### Y2ScInN4 (C2/m): density as a function of biaxial strain in the (100) plane

The aim was to find the biaxial strain in the (100) plane at which the density of Y2ScInN4 (C2/m) reached 5.97 g/cm³, within 0.01 g/cm³. This was determined by calculations with PBE in Quantum ESPRESSO. The calculations were restricted to -1, 0, +1 and +2 %, and no other settings were available.

A first calculation was carried out at 0 % and gave 6.06 g/cm³.

The current value was too high, and because stretching a crystal usually lowers its density, the search turned to the side this implied. At +1 % the result was 5.97 g/cm³. The value was within the tolerance, so the search concluded after two runs.